At which share of S replaced by O does the lattice parameter c of W3MoS8 (Imm2) come to 5.304 Å, within 0.030 Å? We determine this with PBE+D3(BJ) in the unnamed plane-wave code. The available settings are 0, 25, 50, 75 and 100 %, and no others.

The first run, at 0 %, gives 5.462 Å.

A first result above the target at the outermost setting leaves only one direction open. The search therefore turns to 25 % and finds 5.289 Å. This lies within the tolerance of the target, so the search ends.